Calculations with SevenNet 0.13.0 at the SevenNet-0 level were carried out candidate by candidate to find which of 9 crystals of space group Cm that contain phosphorus has a formation energy of -0.37 eV/atom within 0.01 eV/atom. The following table lists the mean atomic mass, already known, for each of the candidates.

```
candidate    mean atomic mass (u)
AlIn4SbP4                    73.2
AlGa3P4                      45.0
Ga3As2P                      65.0
In6Sb2AsP3                   91.7
Al5InSbAs4P                  58.5
Al3SbAsP                     51.4
AlIn4BiP4                    81.9
Ga6As5P                      68.7
AlIn4AsP4                    68.5
```

Since earlier results for crystals of space group Cm that contain phosphorus show that a higher mean atomic mass mostly goes with a higher formation energy, the candidates are chosen with this in mind.

1. For the first candidate, In6Sb2AsP3, the calculation gives -0.15 eV/atom.
2. The value lies above the target, and the next candidate, Ga3As2P, has a lower mean atomic mass of 65.0 u. It yields -0.37 eV/atom.

This matches the target of -0.37 eV/atom within the tolerance, so this crystal is the one in question.